This part asks at which biaxial strain in the (001) plane the volume per atom of Zr4CN3 (Pm-3m) comes to 12.052 Å³, with a tolerance of 0.050 Å³. To answer this, calculations were run with PBEsol in the unnamed code. It should be kept in mind that runs are possible only at -2.4, -1.2, 0, +1.2 and +2.4 %.

A first run is made at +2.4 %, and it gives 12.498 Å³. At this stage the value is too high. Since stretching a crystal usually gives it more volume, the search moved to +1.2 %, and the calculation there gave 12.258 Å³. Following a straight line through the last two points, the target should be reached at about +0.2 %. At 0 %, the closest setting available, the result is 12.020 Å³. This meets the target: at 0 %, the value is 12.020 Å³, after three runs in total.